# Target volume per atom for Nb (bcc), varying the strain along [110] under uniaxial stress

For Nb (bcc), the strain along [110] under uniaxial stress is varied until the volume per atom is 17.981 Å³ within 0.006 Å³. Each run is an EAM calculation in LAMMPS. Runs are possible only at -3, -2, -1 and 0 %.

Run one is at 0 % and gives 18.098 Å³. Current result too high, and stretching a crystal usually gives it more volume, so the search moves to -1 %. Result: 18.061 Å³.

Following a straight line through the last two runs, about -3.2 % should hit the target. At -3 %, the nearest setting available, the result is 17.982 Å³. The search ends with this run, as the result lies within the tolerance.

Table of these runs, chronological:

```
strain (%)  volume per atom (Å³)
0                         18.098
-1                        18.061
-3                        17.982
```